This section seeks the biaxial strain in the (001) plane for which TiTaRe2 (P2/m) attains a density of 16.356 g/cm³, allowing a deviation of 0.010 g/cm³. The density is calculated with PET-OMAD-S using UPET. Runs were possible at -1.5, -1, -0.5 and 0 % only, and the discussion below is confined to these settings.

As a starting point, the calculation at -1.5 % gives 16.447 g/cm³. At -0.5 %, the calculation gives 16.320 g/cm³. This setting was selected because the preceding value was too high and because stretching a crystal usually lowers its density. Linear estimation from the two latest runs suggests a setting of about -0.78 %. The nearest available choice, -1 %, is calculated next and yields 16.384 g/cm³. No available setting reproduces the target of 16.356 g/cm³ within the tolerance. The target lies between the results for the neighbouring settings -1 % and -0.5 %, yet neither is sufficiently close. The nearer of the two is -1 %, with 16.384 g/cm³, and a linear interpolation between the two results reaches the target at approximately -0.78 %.